## Film height of InI (single layer) as a function of biaxial strain in its plane

At which biaxial strain in its plane does the film height of InI (single layer) come to 3.48 Å, within 0.01 Å? Calculations with PBEsol in GPAW 26.7.0 are used to answer this. Results can be obtained for -1.6, -0.8, 0, +0.8 and +1.6 %, and for no setting in between or beyond.

A first run at -0.8 % yields 3.54 Å. A second run at -1.6 % is needed to establish the direction, since the first value is too high. It gives 3.61 Å. Fitting a straight line to the last two results puts the target near -0.11 %. The run is made at 0 %, the nearest available setting, giving 3.48 Å. This run is within the tolerance. No further settings are tried.